## The effective electron mass of crystals that contain magnesium and the search for a set value

Goal: an effective electron mass of 0.44 mₑ, within 0.01 mₑ. Candidates: 11 crystals that contain magnesium. Method: PBEsol in GPAW, one candidate per run.

Here is the band gap for each candidate, taken from earlier calculations.

| candidate | structure | band gap (eV) |
|---|---|---|
| MgZnCd2S4 | Cm | 1.600 |
| Cs2Mg2I3Cl3 | Pm | 3.734 |
| MgCdSeS | Pmm2 | 1.571 |
| MgCdSn2P4 | I-4 | 0.858 |
| BaSrMgTeO6 | F-43m | 2.368 |
| Mg2Zn2OF6 | Pmmn | 3.687 |
| MgMnTe2 | Cm | 1.156 |
| MgCd2TeSe2 | P3m1 | 0.647 |
| MgZnSe2 | P3m1 | 1.577 |
| SrMgGe | half-Heusler | 0.805 |
| Mg6TeSeS4 | P3 | 2.621 |

In crystals that contain magnesium, band gap and effective electron mass mostly rise together: a larger band gap goes with a larger effective electron mass. Earlier results show this, and we use it here. For SrMgGe, the first candidate, the effective electron mass is 0.08 mₑ. This is too low. So the next crystal should have a larger band gap. We take BaSrMgTeO6, with band gap 2.368 eV. It gives 0.36 mₑ. A straight line through the last two results reaches the target at a band gap near 2.815 eV. The closest candidate still left is Mg6TeSeS4 (2.621 eV), which gives 0.23 mₑ. Mg6TeSeS4 breaks the rule of thumb. Its result moved away from the target. Clearly band gap is not the only factor. We go on. Since the result is too low, we choose a crystal with a larger band gap. This is Mg2Zn2OF6, at 3.687 eV. Its result is 0.44 mₑ. That matches the target. The search stops here.